# Transverse strain of KFe2As2 (I4/mmm) as a function of strain along [100] under uniaxial stress

The aim is to find the strain along [100] under uniaxial stress for which KFe2As2 (I4/mmm) has a transverse strain of -0.37 %, to within 0.04 %. Calculations with SevenNet-0, carried out in SevenNet 0.13.0, serve this purpose. Calculations can be performed only at the following settings: -1, -0.5, +0.5 and +1 %.

An initial calculation at -1 % yields 0.35 %. It is known that a crystal that is stretched in one direction usually shrinks across it. As the value at this stage is too high, the search proceeds to +0.5 %, which gives -0.19 %. A straight line through the last two runs reaches the target at about +1.00 %. The nearest available setting is +1 %, which gives -0.37 %. This agrees with the target within the tolerance, so no further calculation is required.